**Finding a crystal with a wanted elastic constant C11 among crystals of space group I4/mmm that contain tin**

Among 12 crystals of space group I4/mmm that contain tin, one with an elastic constant C11 of 91.1 GPa, within 7.0 GPa, is sought. Candidates are calculated one at a time with PET-OMat-S in UPET. Earlier calculations give the mean nearest-neighbour distance of each candidate, as listed below.

| candidate | mean nearest-neighbour distance (Å) |
|---|---|
| AgSn3 | 3.267 |
| Mg8SiGe2Sn | 2.788 |
| ScFe5Sn2C2 | 2.128 |
| AgPdSn | 2.787 |
| NiCuSn | 2.562 |
| NiAgSn | 2.653 |
| HoRu2Sn2 | 2.762 |
| ScRe5Sn2C2 | 2.263 |
| SnPb4Se5 | 3.070 |
| YScSn | 3.107 |
| NiAuSn | 2.702 |
| ThRu2Sn2 | 2.772 |

For crystals of space group I4/mmm that contain tin, earlier results show that the elastic constant C11 is mostly lower when the mean nearest-neighbour distance is larger, so the next candidate is chosen with that in mind.

The first candidate is ScFe5Sn2C2, and its elastic constant C11 comes out as 236.1 GPa.

Too high, so the search moves to a larger mean nearest-neighbour distance. NiAuSn, at 2.702 Å, gives 132.8 GPa.

The last two results, joined by a straight line, suggest a mean nearest-neighbour distance of about 2.934 Å. Among the remaining crystals, SnPb4Se5 at 3.070 Å is closest. It gives 71.7 GPa.

The result is too low. Next is Mg8SiGe2Sn, whose mean nearest-neighbour distance is smaller at 2.788 Å, and it gives 94.4 GPa.

It is therefore the crystal that was sought, and no further candidates need checking.